Among 8 crystals of space group Pmc2_1, a crystal with a band gap of 4.83 eV, within 0.10 eV, is sought. Calculations with PBE in GPAW 26.7.0 are carried out for one candidate after another. The volume per atom of each candidate, known from earlier calculations, is listed in the following table.

```
candidate  volume per atom (Å³)
NiPdSi2                    13.7
InAlN2                     13.1
NiPtSiGe                   14.6
TaVO5                      16.2
Co2SiGe                    12.5
HfSiO4                     17.5
TaNbO5                     17.8
Ti3NiSi4                   14.4
```

Earlier results for crystals of space group Pmc2_1 show that those with a larger volume per atom mostly have a larger band gap. This was used to guide the choice of candidates.

1. The search begins with Ti3NiSi4, which gives 0.00 eV.
2. With the result too low, HfSiO4 is taken next, as its volume per atom of 17.5 Å³ is larger. It gives 4.85 eV.

The target of 4.83 eV is matched within the tolerance by this crystal, and the search was closed after two runs.